### Matching a target ionisation energy within films with (010) faces

Which of 15 films with (010) faces has an ionisation energy of 6.899 eV within 0.100 eV? The ionisation energy is calculated with r2SCAN in the unnamed plane-wave code, one candidate at a time. The mean nearest-neighbour distance of each candidate, known from earlier calculations, is listed below.

```
candidate	crystal structure	film	mean nearest-neighbour distance (Å)
Sc3GaIn2N6(010)	C2/m	9.6 Å	2.114
MgZn3O4(010)	Cm	8.1 Å	1.916
Ti2GeSnO8(010)	Immm	9.8 Å	1.896
Zn2CdHg2Te5(010)	Imm2	8.9 Å	2.696
NbVO5(010)	Cm	5.5 Å	1.732
ZnCdTe2(010)	Cm	11.1 Å	2.666
AlGaIn2Sb4(010)	Cm	4.5 Å	2.664
SrW2O6(010)	C2/m	17.6 Å	1.941
LaTaO4(010)	P2/c	17.0 Å	1.988
SiO2(010)	Pna2_1	17.8 Å	1.597
BaTiAg2S4(010)	I222	7.0 Å	2.427
ScInN2(010)	C2/m	6.5 Å	2.121
Ga2O3(010)	Pbcn	10.0 Å	1.907
Ge2BiSbTe5(010)	Cm	12.1 Å	2.789
Cu2GeS3(010)	Imm2	16.5 Å	2.220
```

Previous results for films with (010) faces link a larger mean nearest-neighbour distance mostly to a lower ionisation energy, and the choice is based on this. We start with Ge2BiSbTe5(010), whose ionisation energy comes out as 4.726 eV. Since the result is too low, we turn to a smaller mean nearest-neighbour distance and take Sc3GaIn2N6(010) (2.114 Å). It gives 4.217 eV. Against the rule of thumb, Sc3GaIn2N6(010) moved the result away from the target. The mean nearest-neighbour distance is evidently not the only factor, and the search goes on. Since the result is too low, we turn to a smaller mean nearest-neighbour distance and take SiO2(010) (1.597 Å). It gives 8.261 eV. The straight line through the last two results reaches the target near a mean nearest-neighbour distance of 1.771 Å. The nearest candidate left is NbVO5(010) (1.732 Å), with 6.888 eV. It is thus the crystal sought, identified after four runs.